Finding the right pressure for a chosen volume per atom in TaNbSiC (R3m)

At which pressure does the volume per atom of TaNbSiC (R3m) reach 13.884 Å³, give or take 0.030 Å³? Calculations with PET-OMat-S in UPET can answer that. The possible settings are 0, 2.5, 5 and 10 GPa. Runs at other values are not an option.

At 0 GPa, the first calculation comes out at 14.267 Å³. Physics gives a clear hint here, since pressure lowers the volume per atom. As the value so far is too high, the next step is 5 GPa, which yields 13.900 Å³. With this result inside the tolerance, the search is complete after two runs.